Which of 10 crystals of space group Cm has an effective electron mass of 0.10 mₑ, within 0.01 mₑ? We calculate the effective electron mass for one candidate at a time, with PBEsol in VASP 6.6.1.

Known band gap of the candidates, from earlier calculations:

| candidate | band gap (eV) |
|---|---|
| Al4Ga2Sb5As | 0.467 |
| ZnCd2Sn3O6 | 1.007 |
| B3AsP2 | 0.885 |
| Rb3Ge3I6BrCl2 | 0.475 |
| LaLu5ScAlO12 | 3.800 |
| Zn3Al2GaIn3O12 | 1.571 |
| In4Si2GeSnO14 | 2.164 |
| CuAg2Se2C3SN3 | 1.801 |
| GaInB2N4 | 1.907 |
| Al3Ga2Sb2As3 | 0.815 |

Earlier results for crystals of space group Cm show that those with a larger band gap mostly have a larger effective electron mass. This guides the choice.

Starting with LaLu5ScAlO12, we obtain an effective electron mass of 0.43 mₑ. The result is above the target, so the next candidate has a smaller band gap. Zn3Al2GaIn3O12, at 1.571 eV, gives 0.23 mₑ. Too high. We move to a smaller band gap and take Rb3Ge3I6BrCl2 (0.475 eV), which gives 0.10 mₑ. With the target, 0.10 mₑ, met, this is the crystal sought. The search ends after three runs.